This entry records a search among 11 crystals that contain tantalum for one with a formation energy of −0.99 eV/atom, to within 0.10 eV/atom. Candidates are calculated one after another using PBE in SIESTA 5.4.2. Earlier calculations provide the volume per atom for every candidate, as given in the following table.

```
candidate                  volume per atom (Å³)
LuTaO4 (I-4m2)                           14.632
TaWMoP3 (P3m1)                           15.094
TaCrP2 (Imm2)                            14.405
Ta2NbN3 (P6_3/mmc)                       10.960
TaSnS2 (P6_3/mmc)                        21.417
NaTaO3 (cubic perovskite)                12.573
Ti2TaNbRu4 (P4/mmm)                      15.360
TaWSi4 (Pmma)                            14.514
TaMoN2 (P-6)                             11.309
Ta2V3Mo3 (Pmm2)                          15.599
TaVO5 (Pm)                               12.697
```

Earlier results for crystals that contain tantalum show that those with a larger volume per atom mostly have a higher formation energy. This trend guides the choice of candidates here. The search began with Ta2NbN3. Its formation energy came out as −1.17 eV/atom. Too low. Following the rule of thumb, TaMoN2 was chosen next for its larger volume per atom of 11.309 Å³, and it gave −0.97 eV/atom. The result matches the target of −0.99 eV/atom, so this is the crystal that was looked for. The search took two runs.